Among 14 point defects in crystals that contain nitrogen, we look for one with a defect formation energy of -1.624 eV, within 0.300 eV, calculating each candidate separately with PBEsol in VASP. Earlier calculations give the outward shift of the neighbours for every candidate, as shown in the table.

```
candidate  crystal structure                                             defect  mean outward shift of neighbours (Å)
Zr2Hf2C3N                R3m         C vacancy (next to 6 Hf), cell of 31 atoms                                  0.07
Ga2AsN                   R3m                        N vacancy, cell of 27 atoms                                 -0.22
TaNb3N4                 Pmm2         Nb vacancy (site 3 of 3), cell of 31 atoms                                  0.07
YScInN3                 I4mm                       Sc vacancy, cell of 29 atoms                                  0.24
Sc3InN4                 Cmmm                       In vacancy, cell of 31 atoms                                  0.09
Zr4HfN5                 I4/m                       Zr vacancy, cell of 29 atoms                                  0.08
Hf2Ti2CN3             P4/mmm                Hf-on-Ti antisite, cell of 32 atoms                                  0.03
Sc7AlN8                 P2/m          N vacancy (site 1 of 4), cell of 31 atoms                                  0.06
AlGa5N6                   Cm  Al-on-Ga antisite (site 1 of 5), cell of 36 atoms                                 -0.05
Hf4CN3                I4/mmm          N vacancy (site 1 of 2), cell of 31 atoms                                  0.05
GaIn2N3                 P3m1         In vacancy (site 1 of 4), cell of 35 atoms                                  0.13
Ge2SiN4                 Imma         Ge vacancy (4-fold site), cell of 27 atoms                                  0.26
TaNbVN3                 P3m1                        V vacancy, cell of 23 atoms                                  0.11
Hf2NbN3                 Immm          N vacancy (site 1 of 2), cell of 29 atoms                                  0.03
```

Earlier results indicate that, for point defects in crystals that contain nitrogen, the defect formation energy is mostly higher where the outward shift of the neighbours is larger. The choice of candidates follows this pattern.

For the Ge vacancy in Ge2SiN4, the first candidate, the calculated defect formation energy is 7.707 eV.

Too high. A smaller outward shift of the neighbours should help, so the Al-on-Ga antisite in AlGa5N6 (-0.05 Å) comes next and yields -1.743 eV.

That matches the target of -1.624 eV, so this is the crystal that was sought.